**Which pressure gives Zn3GaInO6 (R3m) the band gap we want?**

We want to know at which pressure the band gap of Zn3GaInO6 (R3m) comes to 1.194 eV, allowing 0.010 eV either way. PBE calculations in VASP will tell us. The settings you can choose from are 0, 5, 10 and 15 GPa, and nothing in between can be run.

Starting at 0 GPa, we obtain 0.948 eV. With 5 GPa, the next run gives 1.042 eV. This is the only direction left, because the first run used the last setting at one end of the range and its value was too low. Drawing a straight line through the last two results, we expect the target at about 13.1 GPa. We run at the closest available setting, 15 GPa, and get 1.196 eV. That meets the target of 1.194 eV within the tolerance, and the search ends.